Determination of the biaxial strain in the (001) plane at which SrTiO3 (cubic perovskite) attains a prescribed strain normal to the plane

For SrTiO3 (cubic perovskite), the biaxial strain in the (001) plane is sought at which the strain normal to the plane amounts to -0.911 %, with a tolerance of 0.090 %. Calculations with PBEsol in Quantum ESPRESSO serve to find it. The settings open to calculation are restricted to -1.6, -0.8, +0.8 and +1.6 %.

A first calculation is made at -0.8 %, giving 0.481 %. Because the current result is too high and a crystal that is stretched in a plane usually gets thinner across it, the search proceeds to +1.6 %. The value found there is -0.901 %. Since this falls within the tolerance, the search is complete, two runs having been made.